Goal: among 12 crystals that contain silicon, one with an elastic constant C33 of 269.3 GPa, within 20.0 GPa. The elastic constant C33 is calculated per candidate with PET-MAD-S 1.6+D3(BJ) in UPET 0.3.1. Previous calculations provide the mean nearest-neighbour distance of each candidate. The table lists them.

```
candidate  structure  mean nearest-neighbour distance (Å)
SiPbCS           R3m                                 2.03
Si3C3N8         R-3m                                 1.62
SrSiAs2        I-42d                                 2.53
TiSiC2        P6_3mc                                 1.91
SiSnC2          P3m1                                 1.98
Si6SnC7          R3m                                 1.89
SiPbC2          P3m1                                 1.97
V2MoSiO10        P-4                                 1.67
TiSi4C5          R3m                                 1.89
Ru4Si3Ge          R3                                 2.39
TiSiC2           R3m                                 1.92
SnSiO4       P-42_1m                                 1.82
```

For crystals that contain silicon, earlier results link a larger mean nearest-neighbour distance to a lower elastic constant C33 in most cases. The choice of candidates follows this rule.

1. For Si6SnC7, the first candidate, the calculation gives 490.0 GPa.
2. The value is too high. SiPbCS, with a larger mean nearest-neighbour distance of 2.03 Å, comes next and gives 24.9 GPa.
3. Drawing a straight line through the last two results gives a mean nearest-neighbour distance of about 1.96 Å for the target. Next, then, is SiPbC2 (1.97 Å), with 288.8 GPa.

The result matches the target of 269.3 GPa, so this is the crystal sought. The search ends after three runs.